# Biaxial strain in the (001) plane and the mean nearest-neighbour distance of Sr2TiSnO6 (Fm-3m)

Calculations with PBEsol in GPAW are used to determine the biaxial strain in the (001) plane at which Sr2TiSnO6 (Fm-3m) has a mean nearest-neighbour distance of 2.1356 Å, within 0.0020 Å. Calculations are available only at -2, -1, 0, +1 and +2 %, so the question can be answered only for these settings.

The search begins at 0 %, where the result is 2.1270 Å. As the result is too low and stretching a crystal usually moves its atoms apart, the search moves to +1 %. That run gives 2.1313 Å.

The last two runs, joined by a straight line, point to roughly +2.0 %. Since +2 % is the nearest setting available, it is calculated next and gives 2.1362 Å. The result is close enough to the target value of 2.1356 Å, so the search ends after three runs.